## Finding a target density among crystals that contain tantalum

This search covers 14 crystals that contain tantalum. The target is a density of 5.4 g/cm³, within 0.2 g/cm³. We run MACE-MPA-0 in MACE for one candidate at a time.

Below is the mean atomic mass of each candidate. These values are already known.

<table>
<tr><th>candidate</th><th>structure</th><th>mean atomic mass (u)</th></tr>
<tr><td>Ti2TaCrC4</td><td>Cmmm</td><td>47.09</td></tr>
<tr><td>Na2TaNbO6</td><td>Pm</td><td>41.58</td></tr>
<tr><td>TaNb7C8</td><td>P2/m</td><td>57.96</td></tr>
<tr><td>KSrTaNbO6</td><td>F-43m</td><td>49.66</td></tr>
<tr><td>BaSrHfTaO6</td><td>F-43m</td><td>68.04</td></tr>
<tr><td>HfTaSi2</td><td>Pmmm</td><td>103.90</td></tr>
<tr><td>SrCaHfTaO6</td><td>I-4</td><td>58.31</td></tr>
<tr><td>HfTaGe2O8</td><td>C222</td><td>52.72</td></tr>
<tr><td>TaVSi2</td><td>P-6m2</td><td>72.02</td></tr>
<tr><td>TaW3Si8</td><td>C2/m</td><td>79.76</td></tr>
<tr><td>LaTaPb2O6</td><td>P4/mmm</td><td>83.03</td></tr>
<tr><td>TaCo2Ir</td><td>P4/mmm</td><td>122.76</td></tr>
<tr><td>YTaSiGe</td><td>Pmc2_1</td><td>92.64</td></tr>
<tr><td>TaP4</td><td>C2/c</td><td>60.97</td></tr>
</table>

Which candidate comes next? For crystals that contain tantalum, earlier results help. A higher mean atomic mass there mostly means a higher density.

1. The first candidate is SrCaHfTaO6. The calculation gives 7.3 g/cm³.
2. Too high. We move to a lower mean atomic mass and choose Na2TaNbO6, whose mean atomic mass is 41.58 u. The result is 5.4 g/cm³.

This is the crystal we were looking for.